This section determines the share of Ga replaced by In for which ScGaN2 (P4/mmm) has a lattice parameter a of 3.105 Å, with a tolerance of 0.006 Å. The calculations were done with MACE 0.3.16 at the MACE-MPA-0+D3(BJ) level. Calculations are available only at the following settings: 0, 33.3, 66.7 and 100 %.

A first calculation at 100 % yields 3.231 Å. Because the first run was made at an end setting and gave a value above the target, the search can continue on one side only. The next run uses 33.3 % and gives 3.145 Å. A straight line through the last two runs reaches the target at about 2 %. The nearest available setting is 0 %, which gives 3.103 Å. The deviation from the target is within the tolerance, which ends the search.

For reference, the runs are tabulated below in the order in which they were carried out.

```
share replaced (%),a (Å)
100,3.231
33.3,3.145
0,3.103
```